## Tuning the lattice parameter c of GeSn3O8 (I-42m) by changing the pressure

Our goal was a lattice parameter c of 10.6585 Å, within 0.0200 Å, for GeSn3O8 (I-42m). The question was which pressure gave this, and we found out by calculation with r2SCAN in the unnamed code. We could only run calculations at 0, 5, 10 and 15 GPa, so we limited the search to these settings.

As a starting point we chose 10 GPa. The result was 10.3847 Å.

We were too low at this stage. Since pressure usually shortens the lattice parameters, we moved to 0 GPa, on the side that should correct this. That run gave 10.6545 Å. That result fell within the tolerance of the target, and we ended the search after two runs.